To find a maximum zone-centre phonon frequency without LO shift of 281.83 cm⁻¹, within 10.00 cm⁻¹, among 13 crystals of space group Pmma, I ran PET-OMat-S calculations in UPET for one candidate after another. Listed here is the bulk modulus of each candidate, as obtained in earlier calculations.

| candidate | bulk modulus (GPa) |
|---|---|
| Ni3PdSiGe | 173 |
| FeNi2Pt | 173 |
| CuAuSn2 | 72 |
| LuInCo2 | 94 |
| Pd2SiGe | 135 |
| FeCoNi2 | 180 |
| Pt2SiGe | 156 |
| HfNiSi2 | 135 |
| ZrWN2 | 284 |
| NbPdSi2 | 134 |
| VWO5 | 216 |
| Ni3AuSn4 | 99 |
| Fe3Co | 156 |

For crystals of space group Pmma, previous results indicate that the bulk modulus and the maximum zone-centre phonon frequency without LO shift tend to rise together: where the bulk modulus is higher, the maximum zone-centre phonon frequency without LO shift is mostly higher as well. This informs the order of candidates.

The first candidate is Fe3Co, with a calculated maximum zone-centre phonon frequency without LO shift of 306.87 cm⁻¹.

Since the result is above the target, I chose a crystal with a lower bulk modulus, namely Pd2SiGe (135 GPa), which gave 286.01 cm⁻¹.

With this result, the crystal sought has been found, after two runs.